The biaxial strain in the (0001) plane at which the density of WMo3N4 (P-3m1) reaches 10.52 g/cm³, within 0.03 g/cm³, was sought by calculations at the PBE level with the unnamed code. Calculations can be performed only at the following settings: -2, -1, 0, +1 and +2 %.

The search was started at +1 %. The result was 10.66 g/cm³.

So far the result is too high. It is known that stretching a crystal usually lowers its density. Accordingly, +2 % is chosen as the next setting, and 10.51 g/cm³ is obtained.

The target of 10.52 g/cm³ is thus met within the tolerance, and the search is ended after two runs.

The setting at which exactly 10.52 g/cm³ would be obtained is estimated by interpolation at about +1.93 %.